The task in this exercise is to find the pressure that brings the lattice parameter c of WP (Pnma) to 6.2327 Å, to within 0.0040 Å, using PET-MAD-S 1.6 as implemented in UPET 0.3.1. Calculations are available only at the following settings: 0, 3, 6 and 12 GPa.

A first calculation at 6 GPa returns 6.1902 Å.

Recall that pressure usually shortens the lattice parameters. The value so far being too low, the next run takes 0 GPa, and the result is 6.2313 Å. This is within the tolerance, so the search ends.